Search over biaxial strain in the (0001) plane for a given volume per atom of TiMoTe2S2 (P-6m2)

The runs below seek the biaxial strain in the (0001) plane at which TiMoTe2S2 (P-6m2) has a volume per atom of 20.666 Å³, within 0.040 Å³. All of them were carried out with PBE+D3(BJ) in GPAW 26.7.0. Because runs are possible only at -1.5, -0.75, 0, +0.75 and +1.5 %, any setting outside this list lies beyond what the data set can address.

The initial run is made at +0.75 % and gives 20.862 Å³. The value so far was too high, and since stretching a crystal usually gives it more volume, the search moved to -0.75 %, which gave 20.433 Å³. According to a linear estimate based on the last two runs, the target is reached at about +0.06 %. The nearest available setting is 0 %, where the result is 20.649 Å³. The result falls within the tolerance around the target 20.666 Å³, which ended the search after three runs.